This search seeks the biaxial strain in the (0001) plane for which the volume per atom of ZrTiN2 (R-3m) equals 11.019 Å³ within 0.030 Å³. All runs are PBEsol calculations in SIESTA 5.4.2. Only the settings -1.5, 0, +1.5 and +3 % are available for calculation.

A first calculation at 0 % gives 10.620 Å³.

The last result was too low. The relevant physical fact is that stretching a crystal usually gives it more volume. Accordingly, +3 % was chosen next. This run gave 11.002 Å³. The deviation from 11.019 Å³ is within the tolerance. In total, the search took two runs.